### Selection of a crystal with a given density from crystals that contain indium

A density of 4.59 g/cm³, within 0.07 g/cm³, is looked for among 9 crystals that contain indium. Candidates are calculated singly with PBEsol in the unnamed code. The candidates are listed with their known mean atomic mass.

```
candidate       structure  mean atomic mass (u)
In4Cu4Te3SeS4          P1                  81.5
AlIn2Sb2N            P3m1                  85.7
InTe            rock salt                 121.2
Ga3In2As2P3           R3m                  68.2
GaInTe3          P6_3/mmc                 113.5
Cs2InAgI6           Fm-3m                 125.0
Al4Ga2In2As5N3         Pm                  55.9
RbInS2             I4/mcm                  66.1
Ga4In4Bi4Sb3As        R3m                 125.9
```

For crystals that contain indium, earlier results indicate that the density is mostly higher when the mean atomic mass is higher. This trend was applied when selecting candidates. The search is started with RbInS2. Its density is found to be 4.12 g/cm³. The result is below the target. AlIn2Sb2N, whose mean atomic mass is higher (85.7 u), is calculated next, and 5.57 g/cm³ is obtained. Following a straight line through the last two results, a mean atomic mass of about 72.5 u should fit. Ga3In2As2P3, with 68.2 u, is the nearest remaining and gives 4.88 g/cm³. Search outcome: no match. According to the guiding rule and the values computed so far, the wanted crystal should have a mean atomic mass in the range 66.1 u to 68.2 u. No candidate left untested falls within this range. The closest value, 4.88 g/cm³, was given by Ga3In2As2P3.